The target here is a uniaxial stress of -4.4 GPa for Th2Co17 (R-3m), accepted within 0.4 GPa. Runs at different values of the strain along [11-20] under uniaxial stress are calculated with CHGNet 0.3.0 in the chgnet package until one meets it. Only the settings -3, -1.5, +1.5 and +3 % can be computed.

Starting at -1.5 %, the calculation returns -2.0 GPa. The current result is too high. Since more stretching needs more tensile stress, the next setting is chosen on the side that corrects this, which is -3 %. It gives -4.2 GPa. The search is complete after two runs, because this value is within the tolerance.